What biaxial strain in the (0001) plane puts the mean nearest-neighbour distance of ZrHfC2 (R-3m) at 2.3129 Å? Within 0.0020 Å is good enough. We try settings one by one with PBEsol in VASP 6.6.1. We can't pick any setting we like. We can run at -3.6, -2.4, -1.2 and 0 %, and only there.

We start at -3.6 %. That gives 2.2748 Å.
So far the value is too low. We know that stretching a crystal usually moves its atoms apart. So the next setting is -2.4 %. It gives 2.2874 Å.
Put a straight line through those two points. The target sits at roughly 0.0 %. We run 0 %, the nearest setting, and get 2.3134 Å.
That is inside the tolerance. We end the search after three runs.